### Finding the pressure that gives Mn3RhN (Pm-3m) a chosen lattice parameter a

Using PBE+rVV10L in VASP 6.6.1, we vary the pressure for Mn3RhN (Pm-3m) until its lattice parameter a comes to 3.697 Å, within 0.002 Å. Only the settings 0, 3, 6 and 12 GPa are available for runs.

Starting at 0 GPa, we get 3.743 Å. So far the result is too high, and pressure usually shortens the lattice parameters. That points to 6 GPa as the next setting. It gives 3.719 Å. A straight line through the last two runs reaches the target at about 11.5 GPa. The nearest available setting is 12 GPa, which gives 3.698 Å. That is close enough to the target of 3.697 Å, and the search stops.

The runs described above are listed here in the sequence in which they were done.

```
pressure (GPa)	a (Å)
0	3.743
6	3.719
12	3.698
```